Goal: find the strain along [100] under uniaxial stress at which the volume per atom of AlGaPN (Pmm2) is 15.004 Å³, give or take 0.008 Å³. The calculations are done with PET-OMAD-S in UPET. Runs can only be done at the following settings: -1.5, -0.75, 0, +0.75 and +1.5 %.

The first run, at −1.5 %, gives 14.986 Å³. We know that stretching a crystal usually gives it more volume. With the current value too low, that points toward −0.75 %, which comes out at 15.024 Å³. No setting hits the target here. −1.5 % and −0.75 % sit next to each other and their results bracket 15.004 Å³, yet both miss the tolerance. The nearest one is −1.5 %, at 14.986 Å³, and interpolating linearly between them puts the target at roughly −1.14 %.